**Tuning the band gap of ZnSe (zinc blende) through the thickness of a film with (110) faces**

The band gap of ZnSe (zinc blende) should come to 1.77 eV, within 0.02 eV. The question is which thickness of a film with (110) faces achieves this, and PBE calculations in GPAW 26.7.0 settle it. The crystal structures were relaxed beforehand with PBEsol. The calculations could be run only at 6, 10, 13.9 and 17.9 Å.

At 6 Å, the first calculation yields 2.04 eV. The first run sat at one end of the range of settings, and its result came out too high. That leaves settings on one side only. The next run, at 10 Å, gives 1.91 eV.

That was the right direction, just too short a step. So we push on to 17.9 Å. The result is 1.69 eV. Between 10 Å and 17.9 Å, the value crosses the target. The next step is 13.9 Å, within that interval. It returns 1.78 eV. This meets the target closely enough, and the search ends.

The runs are gathered in the table that follows. Their order matches the order in which they were made.

| thickness (Å) | band gap (eV) |
|---|---|
| 6 | 2.04 |
| 10 | 1.91 |
| 17.9 | 1.69 |
| 13.9 | 1.78 |